# Screening crystals that contain hafnium for a chosen bulk modulus

Question: which of the 10 crystals that contain hafnium has a bulk modulus of 48.2 GPa, within 6.0 GPa? I calculate the bulk modulus with PET-MAD-S 1.6 in UPET, one candidate at a time.

Earlier calculations give the following mean nearest-neighbour distance for the candidates:

| candidate | structure | mean nearest-neighbour distance (Å) |
|---|---|---|
| Hf6CN5 | P-3m1 | 2.2633 |
| HfO2 | fluorite | 2.1882 |
| Ca4Zr3HfTe12 | P-1 | 2.9424 |
| Hf3As4 | C2/m | 2.6449 |
| ZrHf3N4 | R-3m | 2.2580 |
| ZrHf5AlGaN2 | Cm | 2.3588 |
| SrHfRu4Si4 | C2/m | 2.4756 |
| ZrHf4N5 | I4/mmm | 2.2522 |
| HfV4C3 | P6_3/mmc | 2.1451 |
| ScZr2HfCu4Si8 | I4mm | 2.5325 |

I go by a trend from earlier results for crystals that contain hafnium: the ones with a larger mean nearest-neighbour distance mostly have a lower bulk modulus.

First candidate: HfV4C3. Its bulk modulus comes out as 189.1 GPa.

Above target, so I go to Hf3As4, with a larger mean nearest-neighbour distance of 2.6449 Å, and get 86.5 GPa.

Too high, so next a crystal with a larger mean nearest-neighbour distance: Ca4Zr3HfTe12, at 2.9424 Å. It gives 44.3 GPa.

This is the crystal I was looking for, and the search ends after three runs.